Using VASP 6.6.1 with SCAN, we search for the biaxial strain in the (001) plane at which the density of states near the Fermi level of NiPtGe2 (Pmc2_1) equals 0.32 states/eV per atom within 0.01 states/eV per atom. Before these calculations, all structures were relaxed using PBE. Calculations can only be run at the following settings: 0, +1.2, +2.4 and +3.6 %.

The first run, at 0 %, gives 0.27 states/eV per atom. At the extreme setting the value is too low. With no setting further out to try, the search has to continue on the opposite side, and +1.2 % is the next candidate. Its result is 0.29 states/eV per atom. The direction was right but the step too short, so we continue to +2.4 %, which gives 0.32 states/eV per atom. This is within the tolerance, so the search stops here.